Which biaxial strain in the (0001) plane gives Al4In3As4P3 (R3m) a density of 4.091 g/cm³? The tolerance is 0.010 g/cm³. Runs with PBEsol in VASP settle this. Each run must use one of the settings -1.6, -0.8, 0, +0.8 and +1.6 %.

The first run, at 0 %, gives 4.182 g/cm³.

The result up to now is too high. The relevant fact is that stretching a crystal usually lowers its density. This points toward +1.6 %. At +1.6 % the value is 4.088 g/cm³.

This value counts as a match for the target of 4.091 g/cm³. The search ends here.

Interpolating between the runs gives about +1.549 % for exactly 4.091 g/cm³.